This search runs through 10 crystals that contain magnesium one at a time, calculating the maximum zone-centre phonon frequency without LO shift with MACE-MPA-0 in MACE 0.3.16, until one gives 363 cm⁻¹ within 20 cm⁻¹. Previous calculations provide the following bulk modulus for the candidates.

```
candidate   structure  bulk modulus (GPa)
MgZn5O6            Cm                 129
MgZn2CdTe4      P-4m2                  39
MgPbTeSe          R3m                  42
Y2Mg3Bi4        P-43m                  41
MgHfO3           Cmce                 120
Mg2HgS3        P6_3mc                  54
Mg3FeS8           R-3                  70
Mg2SiSnO6          Cc                  83
MgSnPb4Te6      P-3m1                  39
MgCdSn2O6          R3                 134
```

Among crystals that contain magnesium, a higher bulk modulus has mostly gone with a higher maximum zone-centre phonon frequency without LO shift in earlier results. The search uses this as a guide.

Run 1: MgZn2CdTe4, with a maximum zone-centre phonon frequency without LO shift of 258 cm⁻¹.

The value is too low. The candidate Mg2HgS3 has a higher bulk modulus, 54 GPa, and its result is 362 cm⁻¹.

With this result inside the tolerance, the crystal is identified and the search is complete after two runs.